## Which of the crystals of space group Pmmm meets a set density of states near the Fermi level

Among 12 crystals of space group Pmmm, we look for a density of states near the Fermi level of 1.378 states/eV per atom within 0.040 states/eV per atom. Candidates are run one after another with WC in SIESTA. Geometries were relaxed with PBE before the runs reported here. The candidates and their known mean atomic masses are as follows.

```
candidate   mean atomic mass (u)
LiLaGeP2                   56.09
CoNi2Pt                    92.85
MnNi3                      57.75
MnNi2Pt                    91.85
CuPt3                     162.20
LiLaPbP2                   83.00
LiLaMgP2                   46.42
FeCoNiRe                   89.92
FeNi2Pt                    92.08
Ti2NbRu4Mo                 86.11
Ti3VSi4                    38.36
Fe2NiPt                    91.37
```

The choice is guided by earlier results for crystals of space group Pmmm: where the mean atomic mass is higher, the density of states near the Fermi level is mostly higher as well.

Starting from CoNi2Pt, the calculated density of states near the Fermi level is 1.240 states/eV per atom.

With the result too low, we turn to CuPt3, which has a higher mean atomic mass (162.20 u). Result: 1.388 states/eV per atom.

The search is therefore over: this crystal meets 1.378 states/eV per atom.